### Screening crystals with the zinc-blende structure by their volume per atom

In this example we ask which of 9 crystals with the zinc-blende structure has a volume per atom of 13.42 Å³, within 0.80 Å³. The volume per atom is calculated for one candidate at a time, using RPBE+D4 in GPAW.

The table below gives the mean atomic mass of each candidate, which is known in advance.

| candidate | mean atomic mass (u) |
|---|---|
| CuI | 95.22 |
| HgSe | 139.78 |
| GaF | 44.36 |
| BN | 12.41 |
| MnS | 43.50 |
| MgTe | 75.95 |
| InAs | 94.87 |
| BAs | 42.87 |
| CdTe | 120.00 |

Earlier results for crystals with the zinc-blende structure show that those with a higher mean atomic mass mostly have a larger volume per atom. We use this trend to guide our choice.

A first calculation is made for CuI. The result is 26.79 Å³. The result lies above the target. We therefore turn to BAs, which has a lower mean atomic mass of 42.87 u, and obtain 13.22 Å³. This crystal therefore meets the target of 13.42 Å³, and the search is complete. It took two runs.